This search targets a maximum zone-centre phonon frequency without LO shift of 141.4 cm⁻¹ (within 9.0 cm⁻¹) among 11 crystals of the CsCl type. I calculate candidates one by one with LDA in VASP. The table gives the volume per atom of every candidate, as obtained in earlier calculations.

\begin{tabular}{lr}
\hline
candidate & volume per atom (Å³) \\
\hline
AlRh & 12.883 \\
MnAu & 14.765 \\
TmMg & 25.942 \\
LaBe & 21.689 \\
CsCl & 31.406 \\
BePd & 10.714 \\
FeCo & 10.546 \\
NbRu & 15.205 \\
AuMo & 16.015 \\
CaTl & 26.505 \\
VCr & 11.585 \\
\hline
\end{tabular}

Since earlier results for crystals of the CsCl type mostly pair a larger volume per atom with a lower maximum zone-centre phonon frequency without LO shift, I use the volume per atom to pick which candidate to try. AuMo is calculated first and gives 114.6 cm⁻¹. Since the value is too low, the next candidate should have a smaller volume per atom. I take MnAu (14.765 Å³), which yields 189.2 cm⁻¹. With the result above the target, I move to NbRu, whose volume per atom of 15.205 Å³ is larger. The calculation gives 136.7 cm⁻¹. NbRu meets the target with 136.7 cm⁻¹, reached after three runs.